Aim: find which of 11 crystals of space group R-3m that contain molybdenum has a mean nearest-neighbour distance of 2.7445 Å, within 0.0050 Å. The mean nearest-neighbour distance is calculated with PET-MAD-S 1.6 in UPET 0.3.1, one candidate at a time.

Known mean atomic mass of the candidates:

\begin{tabular}{lr}
\hline
candidate & mean atomic mass (u) \\
\hline
TiMoC2 & 41.96 \\
Hf2Mo2CN3 & 75.36 \\
WMoC2 & 75.95 \\
Hf3MoC4 & 84.93 \\
Zr2Mo2C3N & 53.05 \\
Ta4MoC5 & 87.98 \\
TaMoC2 & 75.23 \\
Mo2N & 68.64 \\
MoGeO2 & 50.14 \\
W3Mo & 161.87 \\
Mo2SiC & 58.00 \\
\hline
\end{tabular}

The choice uses a trend seen before in crystals of space group R-3m that contain molybdenum. Crystals of this kind with a higher mean atomic mass mostly have a larger mean nearest-neighbour distance. The first candidate, Hf2Mo2CN3, gives 2.2141 Å. Too low. So the next candidate has a higher mean atomic mass. This is W3Mo, at 161.87 u. Result: 2.7413 Å. It matches 2.7445 Å within the tolerance. The search ends with this crystal.